At which strain along [100] under uniaxial stress does the mean nearest-neighbour distance of Sc2Al2InN5 (Immm) reach 2.1424 Å, within 0.0030 Å? Calculations with PET-OMat-S in UPET answer this. The calculations are limited to -3, -1.5, 0, +1.5 and +3 %.

The run at 0 % comes first and gives 2.1301 Å.

The current value is too low. Stretching a crystal usually moves its atoms apart, so +3 % is the next choice, and it gives 2.1536 Å.

A linear estimate from the last two runs puts the target at about +1.6 %, so we run the closest setting, +1.5 %, and get 2.1429 Å.

That is within tolerance, so no further run is needed. The search took three runs.